Finding the biaxial strain in the (001) plane that gives MgSn5O6 (P4mm) a chosen minimum direct gap

The aim is a minimum direct gap of 2.028 eV for MgSn5O6 (P4mm), within 0.006 eV, and the setting to vary is the biaxial strain in the (001) plane. Each run is an HSE06@PBE calculation in GPAW. For the structures I relied on a prior relaxation with r2SCAN+D3(BJ), a separate method from the one behind these numbers. Keep in mind that the only settings I am able to compute are 0, +0.75, +1.5 and +2.25 %.

The first run, at 0 %, gives 1.987 eV. Since the first run sat at the edge of the range and fell short, I can only move in one direction. I take +1.5 % and obtain 2.063 eV. A linear estimate based on the last two runs points to about +0.81 %. At +0.75 %, the nearest available setting, the result is 2.026 eV. The result lies within the tolerance of the target, so I am done after three runs.